**Finding the strain along [1-100] under uniaxial stress that gives AlGa5As6 (P3m1) a chosen mean nearest-neighbour distance**

This section looks for the strain along [1-100] under uniaxial stress that gives AlGa5As6 (P3m1) a mean nearest-neighbour distance of 2.471 Å, allowing a tolerance of 0.001 Å. The calculations were carried out with GFN1-xTB in tblite 0.8.0. The calculations were limited to the settings -1.6, -0.8, 0, +0.8 and +1.6 %. Any answer therefore refers to one of these values rather than to a point in between.

I started at +1.6 %, which gives 2.479 Å. It is known that stretching a crystal usually moves its atoms apart. As the result up to this point was too high, this pointed towards 0 %, which gave 2.477 Å.

The value moved towards the target without reaching it, so −0.8 % was tried next and gives 2.471 Å. This lies close enough to the target of 2.471 Å, and the search was therefore stopped after three runs.